The target was a density of 5.227 g/cm³, within 0.100 g/cm³, among 15 crystals that contain selenium. Calculations used rVV10 in the unnamed plane-wave code, one candidate at a time.

Each candidate's mean atomic mass was available in advance and is tabulated here.

\begin{tabular}{lrr}
\hline
candidate & structure & mean atomic mass (u) \\
\hline
Mo4Te3Se3S2 & P3m1 & 89 \\
ReSnSe2S2 & P-3m1 & 88 \\
NbSeS & R3m & 68 \\
W2Sn2TeSeS6 & P3m1 & 84 \\
Ga4TeSeS2 & P3m1 & 69 \\
Ga5SbTe7Se2 & P3m1 & 101 \\
H4SeCN2 & P2\_1/c & 15 \\
ZnHgSn2Se4 & P4/nmm & 102 \\
VSe2 & P6\_3/mmc & 70 \\
Ti2WSe6 & C2/m & 84 \\
HfTi2Se6 & P-31m & 83 \\
PtMo3Se8 & Pmm2 & 93 \\
ZrSe2 & R-3m & 83 \\
Ga4SeS3 & Cm & 57 \\
VW3Se2S6 & P3m1 & 79 \\
\hline
\end{tabular}

Earlier data on crystals that contain selenium linked a higher mean atomic mass with a higher density in most cases. This relation, limited to crystals that contain selenium, directed the search.

The first calculation, for H4SeCN2, returned 2.010 g/cm³. Too low. A higher mean atomic mass was sought, and NbSeS, at 68 u, gave 5.254 g/cm³. With this result inside the tolerance, the crystal was identified and no further candidates were examined. The search used two runs.